The aim is to find, among 13 crystals of space group Cm that contain silicon, a crystal with a shear modulus of 68 GPa within 5 GPa. Candidates are calculated one after another with PET-OMAD-S in UPET 0.3.1. Below, the formation energy of each candidate is given as found in earlier calculations.

```
candidate,formation energy (eV/atom)
Si8Ge3C,0.25
SiGe11,0.00
ScNbSiGeTe8,-0.38
W2MoSi4Ge2,-0.35
TaNbSi2Ge2,-0.41
Si2Ge4SnPb,0.12
PtW2Si3,-0.23
SiPb2C,0.63
Si4SnC5,-0.01
SiGe2Pb,0.20
Si7Ge2C,0.11
PdWSi,-0.19
Si2SnC,0.42
```

Earlier results for crystals of space group Cm that contain silicon show that those with a higher formation energy mostly have a lower shear modulus. This guides the choice of candidates. The search begins with W2MoSi4Ge2. Its shear modulus is 154 GPa. To bring the value down, the search moves to a higher formation energy. With 0.25 eV/atom, Si8Ge3C is chosen, and it gives 40 GPa. Next comes Si7Ge2C, whose formation energy of 0.11 eV/atom is closest to the linear estimate of 0.10 eV/atom. Its result is 58 GPa. A linear estimate from the last two results places the target near a formation energy of 0.03 eV/atom. The closest remaining candidate is SiGe11 (0.00 eV/atom), which yields 40 GPa. For SiGe11, the result moved away from the target. This shows that the formation energy is not the whole story. The search goes on from here. Since the value is too low, we turn to PdWSi, with a lower formation energy of -0.19 eV/atom. The result is 69 GPa. The search is complete. The 69 GPa found for PdWSi lies within the tolerance.